**Finding the share of Te replaced by Se at which WSnTe4 (Imma) reaches the wanted volume per atom**

You want to know what share of Te replaced by Se brings the volume per atom of WSnTe4 (Imma) to 25.2 Å³, give or take 0.3 Å³. I find out with PET-OMAD-S in UPET. Keep in mind that the setup allows 0, 50, 75 and 100 % and nothing else.

The first result, at 0 %, is 31.3 Å³.

The first run was made at an extreme of the available settings, and the value obtained was too high. Only the settings on one side therefore remain, and 75 % is taken next. It gives 27.0 Å³.

That is the right direction, but not yet far enough. At 100 %, further on, I get 25.1 Å³.

This lies within the tolerance, so I stop the search.